Which share of Cl replaced by Br gives RbCl (rock salt) a volume per atom of 34.9 Å³? A deviation of up to 0.3 Å³ is accepted. The volume per atom is calculated with PBEsol in VASP 6.6.1. Runs are possible only at 0, 25, 50, 75 and 100 %.

At 50 %, the result is 37.7 Å³. The value is too high, and one point gives no direction. A second run at 25 % gives 36.4 Å³. The value is still short of the target, though moving the right way. The next run, at 0 %, gives 35.0 Å³. That is within the tolerance, so no further run is needed. Total: three runs.